# Dependence of the band gap of ZrTiPb2O6 (Amm2) on biaxial strain in the (001) plane

For ZrTiPb2O6 (Amm2), the biaxial strain in the (001) plane is sought that gives a band gap of 2.604 eV, with a tolerance of 0.007 eV. All runs use PBEsol in GPAW 26.7.0. The available settings are limited to 0, +1.5, +3 and +4.5 %, and each run uses one of these.

First setting: 0 %. Result: 2.663 eV. The first run used an end setting of the range and its result was too high, so only settings on one side remain. The next is +1.5 %, which gives 2.657 eV. The step went in the right direction but not far enough, so the next run is at +3 %, further on. It gives 2.602 eV. This meets the target of 2.604 eV within the tolerance, and the search stops here. By interpolation between the runs, the setting for exactly 2.604 eV is about +2.95 %.